At what pressure does the mean nearest-neighbour distance of CsInSO (Pmm2) reach 2.3836 Å, to within 0.0030 Å? We answer this with calculations using MACE-MPA-0 in MACE. The choice is restricted to 0, 1.5, 3 and 4.5 GPa, since these are the only settings at which a run can be made.

Our first calculation is made at 0 GPa. It gives 2.4302 Å.

So far the value is too high. Physics gives a clear hint here: pressure usually brings the atoms closer together. Following that hint, we move to 3 GPa and obtain 2.3844 Å.

This is within the tolerance, and the search ends here after two runs.